Goal: pick, from 8 crystals of space group I-4, a crystal with a band gap of 0.721 eV within 0.060 eV. The band gap comes from LDA runs in CP2K 2026.2, one candidate at a time. The structures are relaxed with PBE first and then used as they are. The table below lists the known mean atomic mass of each candidate.

| candidate | mean atomic mass (u) |
|---|---|
| ZnIn2Se4 | 87 |
| In2HgSe4 | 107 |
| In2CdSe4 | 94 |
| Zr2SiGeO8 | 34 |
| CrAgMoBiO8 | 49 |
| AlCuSiSe4 | 62 |
| Mg2SiSnN4 | 31 |
| K2CdSiSe4 | 67 |

Among crystals of space group I-4, those with a higher mean atomic mass mostly have a smaller band gap, according to earlier results. We use this to choose the next candidate.

The search begins with AlCuSiSe4. Its band gap comes out at 1.561 eV. Too high. The next choice is In2CdSe4, with a higher mean atomic mass of 94 u, and it returns 0.739 eV. The result lies within the tolerance, so this is the crystal we look for, found after two runs.